This search sought the pressure giving Sc4AlN5 (I4/mmm) a lattice parameter a of 3.104 Å, within 0.003 Å. All runs used CHGNet 0.3.0 with the chgnet package. Runs were possible only at 0, 2.5, 5, 7.5 and 10 GPa.

Run 1 was made at 0 GPa and gave 3.158 Å. It is known that pressure usually shortens the lattice parameters. Because the current value was too high, 5 GPa was chosen next. It gave 3.130 Å. A linear estimate from the last two runs put the target near 9.6 GPa. The run at 10 GPa, the closest setting available, gave 3.105 Å. As this lay within the tolerance, the search stopped here, having used three runs.